### Selecting from crystals of three elements by effective electron mass

Using PBEsol in SIESTA, candidates from 12 crystals of three elements are calculated one after another until one has an effective electron mass of 0.75 mₑ, within 0.02 mₑ. Structural relaxation used a different method, r2SCAN. Candidates and their minimum direct gap, known from earlier calculations:

| candidate | minimum direct gap (eV) |
|---|---|
| ZrHfO4 (R-3m) | 3.5 |
| HfPbO3 (cubic perovskite) | 2.4 |
| Mg8Te7Se (Pmm2) | 2.3 |
| ZrGeO4 (Pmmm) | 0.8 |
| Hf2SnO6 (P-3m1) | 3.0 |
| CaLa2Se4 (I-42d) | 1.8 |
| ZrHfO4 (Pmmm) | 3.4 |
| TaAsO4 (P-4m2) | 1.5 |
| GaB3P4 (Cm) | 0.8 |
| YIn4N5 (C2/m) | 0.5 |
| HfGeO3 (cubic perovskite) | 1.8 |
| Li2SnF6 (P321) | 5.3 |

Guide for crystals of three elements, from earlier results: a larger minimum direct gap mostly comes with a larger effective electron mass.

1. First: TaAsO4, with an effective electron mass of 0.48 mₑ.
2. Too low, so next is ZrHfO4 (Pmmm), with its larger minimum direct gap (3.4 eV). It comes out at 0.74 mₑ.

This crystal is the one looked for, found after two runs.